## Search over the pressure for a target lattice parameter b of Al2Co (Cmmm)

The question was at which pressure Al2Co (Cmmm) would have a lattice parameter b of 12.18 Å, to within 0.02 Å. Calculations with PBE in SIESTA were used to answer it. The only settings at which runs could be carried out were 0, 5, 10 and 15 GPa.

A first run was made at 0 GPa. It gave 12.43 Å. At this point the value was too high. From physics, pressure usually shortens the lattice parameters. Following this, 5 GPa was run next and gave 12.29 Å. A straight line through the last two runs reached the target at about 8.9 GPa. The nearest available setting was 10 GPa, which gave 12.17 Å. Since this lay within the tolerance, no further runs were needed, and three runs had been made in total.